# Finding the biaxial strain in its plane that gives SnS2 (single layer) a chosen maximum zone-centre phonon frequency without LO shift

Using PBEsol in GPAW, we vary the biaxial strain in its plane for SnS2 (single layer) until its maximum zone-centre phonon frequency without LO shift comes to 352.12 cm⁻¹, within 1.00 cm⁻¹. We can run the calculations at 0, +0.75, +1.5 and +3 %, and at no other settings.

At 0 %, the first result is 357.03 cm⁻¹.
An extreme setting was used first, and the result was too high. The remaining candidates all lie on one side of it. Next is +1.5 %, with a result of 346.37 cm⁻¹.
A straight line through the two latest results hits the target at about +0.69 %. The closest setting is +0.75 %, with a result of 351.69 cm⁻¹.
That is within the tolerance, which ends the search after three runs.